Calculations with r2SCAN+D3(BJ) in GPAW 26.7.0 were made one candidate at a time to find which of 9 sheets that contain platinum had a band gap of 1.76 eV, with a tolerance of 0.05 eV.

Earlier calculations had already given the mean nearest-neighbour distance for every candidate. These values are collected below.

```
candidate            form  mean nearest-neighbour distance (Å)
PtSe2            3 layers                                2.508
PtO2             3 layers                                2.026
Pt4Se7S          2 layers                                2.470
TaPtTe2Se2   single layer                                2.585
PtSnS4           2 layers                                2.422
PdPtTeS          2 layers                                2.464
HfPt3Te4Se4      2 layers                                2.597
PtSnSe2S2        3 layers                                2.466
Tl2Pt4Bi3I3      2 layers                                2.754
```

Among sheets that contain platinum, a larger mean nearest-neighbour distance had mostly gone with a smaller band gap in earlier results. The choice of candidates followed this trend.

The search began with PtSnS4, which gave 1.25 eV. The value lay below the target. The next candidate therefore had a smaller mean nearest-neighbour distance: PtO2, with 2.026 Å, which gave 1.77 eV. This result met the target of 1.76 eV within the tolerance, so the crystal sought had been identified after two runs.